## Biaxial strain in the (010) plane as a control parameter for the density of Nb2Al3CuRu4 (Amm2)

For Nb2Al3CuRu4 (Amm2), the biaxial strain in the (010) plane required to bring the density to 8.641 g/cm³, within 0.010 g/cm³, was established by a series of PBEsol calculations with VASP. Only the settings -1.6, -0.8, 0, +0.8 and +1.6 % could be sampled in the calculations.

The search was started at -1.6 %, where 8.792 g/cm³ was found. The value obtained so far was too high. Since stretching a crystal usually lowers its density, the search moved to -0.8 %, which gave 8.713 g/cm³. From a straight line through the two most recent points, the target is expected at about -0.07 %. The run at 0 %, the nearest available setting, yielded 8.636 g/cm³. Agreement within the tolerance was thereby reached after three runs, and the search was ended.